Our goal is a crystal with a density of 2.66 g/cm³, allowing 0.40 g/cm³ either way. There are 10 crystals of three elements to choose from, and each calculation, done with r2SCAN in VASP 6.6.1, covers one of them.

The table below gives the mean atomic mass of each candidate, which is known beforehand.

```
candidate	structure	mean atomic mass (u)
Sc2Al2Sn	P4/mbm	52.52
Ga3AlN4	Cm	36.52
ZnCdO2	R3m	52.45
Hf3MoC4	Pm-3m	84.93
AlPO4	I-4	20.33
Mn2Pd5Pt	P4/mmm	104.63
Al4AsP3	Cm	34.47
LuB2C2	P4/mbm	44.12
Ge2PbTe3	P-3m1	122.54
GeSnO4	P-6m2	42.56
```

For crystals of three elements, earlier results show the mean atomic mass and the density mostly rising together, so a higher mean atomic mass suggests a higher density. That guides our choice.

1. Our first calculation is for Sc2Al2Sn, and it gives a density of 4.22 g/cm³.
2. That's above the target. Next is Ga3AlN4, whose mean atomic mass is lower at 36.52 u, and it gives 5.43 g/cm³.
3. So Ga3AlN4 did not behave as the rule of thumb predicts. The mean atomic mass does not tell the whole story, but we continue the search. Since the result exceeds the target, the next candidate has a lower mean atomic mass. This is AlPO4 (20.33 u), which gives 2.19 g/cm³.
4. A straight line through the last two results puts the target at a mean atomic mass of about 22.68 u. Of the remaining candidates, Al4AsP3 comes nearest (34.47 u), and it gives 2.72 g/cm³.

This crystal meets the target, and we have found it after four runs.